# A crystal with the wanted density of states near the Fermi level among films that contain tantalum

Which of the 10 films that contain tantalum has a density of states near the Fermi level of 0.8 states/eV per atom, give or take 0.1 states/eV per atom? I checked one candidate at a time with PBEsol calculations in the unnamed plane-wave code.

The table below collects the mean nearest-neighbour distance of the candidates from earlier calculations.

\begin{tabular}{lrrr}
\hline
candidate & crystal structure & film & mean nearest-neighbour distance (Å) \\
\hline
TaNbAsP(010) & Imm2 & 8.5 Å & 2.508 \\
TiTaSi4(110) & – & 8 Å, Si at the surface & 2.508 \\
Ta3VW(100) & – & 7 Å, V at the surface & 2.638 \\
TaFe2MoSi4(001) & – & 9 Å, Ta at the surface & 2.339 \\
TiTa2NbO8(010) & Imm2 & 3.4 Å & 1.949 \\
Ta2N(10-10) & P-31m & 13.7 Å & 2.106 \\
Ti2Ta3C5(110) & – & 8 Å, Ti at the surface & 2.105 \\
Zr2TaN3(10-10) & – & 8 Å, Ta at the surface & 2.186 \\
TaNb3C4(11-20) & R-3m & 7.9 Å & 2.140 \\
Ta10Si2C3S5(11-20) & – & 8 Å, Si at the surface & 2.264 \\
\hline
\end{tabular}

Among films that contain tantalum, a larger mean nearest-neighbour distance has mostly gone with a higher density of states near the Fermi level in earlier results. That steered which candidate I picked next.

The first candidate was Ti2Ta3C5(110), and its density of states near the Fermi level came out as 0.4 states/eV per atom. Since the result was too low, I moved to a crystal with a larger mean nearest-neighbour distance, TaNbAsP(010) (2.508 Å), and got 0.7 states/eV per atom. Since this is within the tolerance, this crystal is the answer, found after two runs.